Choosing from crystals that contain cobalt by mean nearest-neighbour distance

Among 11 crystals that contain cobalt, the aim is one with a mean nearest-neighbour distance of 2.511 Å, within 0.010 Å. Candidates are calculated one after another with PBEsol in VASP 6.6.1. Each candidate's mean atomic mass is known beforehand and listed here.

```
candidate    structure  mean atomic mass (u)
MnCoPd           P-3m1                  73.4
CoP4              Immm                  36.6
Co3IrW2           R-3m                 122.8
CoNi2PtSi4      P2_1/m                  60.5
Co6GeSnC2       P4/mmm                  56.9
CoCu            P4/mmm                  61.2
TiTaCoRu          Pmmm                  97.2
Mn2CoNi12Pt     I4/mmm                  66.8
FeCo3Pt4         P-4m2                 126.6
Fe5Co4Pd          P4/m                  62.1
CoPd3Si4            Pm                  61.3
```

Among crystals that contain cobalt, a higher mean atomic mass has mostly gone with a larger mean nearest-neighbour distance in earlier results. That guided the choice here.

The search begins with Mn2CoNi12Pt, whose mean nearest-neighbour distance is 2.464 Å. The value is too low, so a higher mean atomic mass is needed. MnCoPd, at 73.4 u, gives 2.506 Å. This is the crystal in question. The search is finished after two runs.